# Adjusting biaxial strain in the (010) plane to set the density of Cd6TeSe5 (Cm)

For Cd6TeSe5 (Cm), the biaxial strain in the (010) plane giving a density of 5.67 g/cm³, within 0.01 g/cm³, was sought. The runs used PBEsol in VASP. Runs were available for 0, +0.75, +1.5 and +2.25 %, and only for these.

The first run, at +0.75 %, gave 5.64 g/cm³. The value so far was too low. Because stretching a crystal usually lowers its density, the next run used 0 %, which gave 5.67 g/cm³. The search ended here, since the result was within the tolerance.